A series of PET-MAD-S 1.6 calculations with UPET was used to identify the biaxial strain in the (100) plane at which the mean nearest-neighbour distance of WTeO6 (Cmmm) comes to 1.904 Å, within 0.002 Å. Calculations are available only at the following settings: -1.6, -0.8, 0, +0.8 and +1.6 %.

The first run, at 0 %, gives 1.897 Å.

It is known that stretching a crystal usually moves its atoms apart. As the value so far was too low, the search moved to +0.8 %, where the result was 1.904 Å. This agrees with the target of 1.904 Å within the tolerance, and the search ends after two runs.